Among 11 crystals of space group Cm, a crystal with an effective hole mass of 0.25 mₑ, within 0.01 mₑ, is sought. Candidates are calculated one after the other with GLLB-SC in GPAW 26.7.0. The crystal structures had been relaxed with r2SCAN before these calculations were made.

For each candidate, the minimum direct gap has been determined in earlier calculations. These values are collected in the table below.

| candidate | minimum direct gap (eV) |
|---|---|
| AlGa2P3 | 2.534 |
| Zn3HgSe2S2 | 1.545 |
| Al5GaSb6 | 1.488 |
| MgCd5S6 | 2.818 |
| ZnCd3Te4 | 1.360 |
| Al5GaP6 | 3.112 |
| MgZnCd2Te4 | 2.000 |
| Al5GaAs6 | 2.578 |
| Cd5HgS6 | 1.835 |
| MgCd5SeS5 | 2.545 |
| Cd5SeS4 | 2.001 |

For crystals of space group Cm, it is known from earlier results that a larger minimum direct gap mostly goes with a larger effective hole mass. Candidates are chosen with this in mind.

A first calculation was made for Al5GaP6, giving 0.36 mₑ.

Since the result was too high, AlGa2P3 was chosen next for its smaller minimum direct gap of 2.534 eV. A value of 0.36 mₑ was obtained.

The last result lies above the target, which points to a crystal with a smaller minimum direct gap. MgZnCd2Te4, at 2.000 eV, produces 0.29 mₑ.

From a straight line through the last two points, the target is expected at a minimum direct gap of about 1.695 eV. The run was made for Cd5HgS6, whose minimum direct gap of 1.835 eV is closest, giving 0.34 mₑ.

With Cd5HgS6, the result moved in the wrong direction, contrary to the rule of thumb. The minimum direct gap alone is evidently not decisive, and the search was carried on. Since the result was too high, ZnCd3Te4 was chosen next for its smaller minimum direct gap of 1.360 eV. A value of 0.24 mₑ was obtained.

Since this crystal meets the target, it is taken as the result of the search, which required five runs.